**Finding the biaxial strain in the (001) plane at which Sb2S3 (C2/m) reaches a chosen volume per atom**

Calculations with MACE-MPA-0+D3(BJ) in MACE are used to find out which biaxial strain in the (001) plane brings the volume per atom of Sb2S3 (C2/m) to 24.50 Å³, to within 0.06 Å³. No settings other than -3, -1.5, 0, +1.5 and +3 % can be used in the calculations.

The search starts at 0 %, where the result is 24.38 Å³. At this stage the value is too low. Since stretching a crystal usually gives it more volume, the search moved to +1.5 %, and the calculation there gave 24.53 Å³. This meets the target of 24.50 Å³ within the tolerance, and the search ends.